We search 10 crystals of space group P-3m1 for a formation energy of -0.363 eV/atom, within 0.080 eV/atom, calculating one candidate after another with PBE as implemented in GPAW.

Earlier calculations give the mean nearest-neighbour distance of each candidate, as listed below.

| candidate | mean nearest-neighbour distance (Å) |
|---|---|
| HfTaC2 | 2.3064 |
| GeSn2S3 | 2.8301 |
| LaLuAl2O6 | 1.9619 |
| Si2Ge | 2.3906 |
| W2MoO9 | 1.9096 |
| Ba2MnSnO6 | 2.1396 |
| Hf2CrN3 | 2.1871 |
| MnCrP2 | 2.3211 |
| Zr2P2S | 2.6256 |
| Ge3Se2S | 2.7770 |

Looking at earlier results for crystals of space group P-3m1, a larger mean nearest-neighbour distance usually comes with a higher formation energy. The search makes use of this.

1. We begin with Zr2P2S, whose formation energy comes out as -0.955 eV/atom.
2. That is too low, so we turn to a crystal with a larger mean nearest-neighbour distance: GeSn2S3, whose mean nearest-neighbour distance is 2.8301 Å. It gives -0.338 eV/atom.

So this crystal is the one sought, found in two runs.